This section seeks, among 10 crystals of the Cu3Au type, a crystal whose shear modulus equals 18.7 GPa to within 4.0 GPa, with each candidate calculated in turn using MACE-MPA-0 as implemented in MACE 0.3.16.

Earlier calculations have already provided the mean nearest-neighbour distance for every candidate, and these values are collected below.

| candidate | mean nearest-neighbour distance (Å) |
|---|---|
| LaSc3 | 3.40 |
| MnCu3 | 2.62 |
| LaGe3 | 3.15 |
| ZrAl3 | 2.89 |
| NiIr3 | 2.69 |
| Co3Pt | 2.59 |
| YAl3 | 3.02 |
| Ac3La | 3.94 |
| YTl3 | 3.38 |
| AuRh3 | 2.77 |

Earlier results for crystals of the Cu3Au type show that those with a larger mean nearest-neighbour distance mostly have a lower shear modulus, and this trend guides the choice of candidates.

The search begins with AuRh3, whose shear modulus comes out as 89.8 GPa. With the value too high, the next choice is LaSc3, which has a larger mean nearest-neighbour distance of 3.40 Å and gives 28.1 GPa. The result lies above the target, so the next candidate should have a larger mean nearest-neighbour distance. This is Ac3La, whose mean nearest-neighbour distance is 3.94 Å, and it yields 19.1 GPa. This crystal is therefore the one that was sought, and the search ends here.